Sought is the biaxial strain in the (001) plane at which KMnCu3S4 (P-43m) has a volume per atom of 20.358 Å³, within 0.009 Å³. Calculations with PBEsol in GPAW are used. The settings available for runs are limited to -0.75, 0, +0.75 and +1.5 %.

The calculation at 0 % yields 20.401 Å³.

It is known that stretching a crystal usually gives it more volume. With the current value too high, -0.75 % was therefore chosen next, and 20.355 Å³ was obtained. This is within the tolerance, and the search ends.